Our goal is a maximum atomic spin moment of 4.33 μB, within 0.20 μB, among 12 crystals that contain germanium. We run PBE+U in VASP on one candidate at a time.

The table below lists the volume per atom of each candidate, taken from earlier calculations.

```
candidate	volume per atom (Å³)
Gd2Ti6Fe8Ge3 (R-3m)	15.25
Cs2FeGe2O6 (C222_1)	18.79
Gd2Pd3Ge2 (Pmma)	20.43
RbFeGe3O8 (C2)	17.60
GeNi2O4 (spinel)	10.26
Ba3Fe2Ge4O14 (C2)	14.84
LuCoGe2O7 (Cmme)	11.07
Ba3CoGe5O14 (P321)	14.95
EuIr2SiGe (P4/nmm)	18.36
SrEu3Si2Ge6 (C2)	25.19
EuGeN2 (Cmce)	15.43
EuMgGe (Pnma)	25.38
```

The choice is guided by what earlier results show for crystals that contain germanium: where the volume per atom is larger, the maximum atomic spin moment is mostly larger as well.

We start with LuCoGe2O7, which gives 1.96 μB.

To bring the result up, we choose EuGeN2, whose volume per atom of 15.43 Å³ is larger. Its result is 6.73 μB.

A straight line through the last two results puts the target at a volume per atom of about 13.24 Å³. Among the remaining candidates, Ba3Fe2Ge4O14 comes nearest (14.84 Å³), and it gives 4.28 μB.

Its value is close enough to 4.33 μB, which makes it the crystal we wanted. The search took three runs.